The aim is a minimum direct gap of 1.84 eV for Hf3TeS5 (single layer), within 0.01 eV. The biaxial strain in its plane required is searched for with r2SCAN in VASP. Structures relaxed previously with PBE were used for these calculations. No settings other than 0, +1.5, +3 and +6 % were considered in the runs.

A first run at 0 % gives 1.75 eV.

Since the value at the extreme setting was already too low, the search is limited to the settings on one side. +1.5 % is tried next and gives 1.84 eV.

The target is thus met within the tolerance after two runs.